For AlGaTeS2 (Pmm2), the task is to find the shear strain between [100] and [001] at which the effective hole mass equals 2.06 mₑ to within 0.01 mₑ. The runs below are HSE06 calculations done in VASP 6.6.1. Calculations are available at 0, +1.5, +3 and +4.5 % and at no other settings.

The search begins with a run at 0 %, which gives 2.02 mₑ. The first run was made at an extreme setting, and the result was below the target. This leaves settings on one side only. We therefore try +3 % next and obtain 2.06 mₑ. With 2.06 mₑ at +3 %, the target is reached, and the search is complete.